Using Quantum ESPRESSO 7.5 with PBEsol, we change the biaxial strain in the (001) plane for Sc3AlN4 (I4/mmm) until its elastic constant C12 lies within 1.0 GPa of 102.0 GPa. Calculations are limited to the settings -1, -0.5, 0, +0.5 and +1 %.

The run at 0 % comes first and returns 111.6 GPa. That is too high, and one run does not show which way to go, so a second run follows at -1 %: 122.2 GPa.

The linear estimate from the last two runs is about +0.91 %, so the next run is at +1 %, the closest available setting: 101.8 GPa. After three runs, the search ends at +1 % with 101.8 GPa, which meets the target of 102.0 GPa.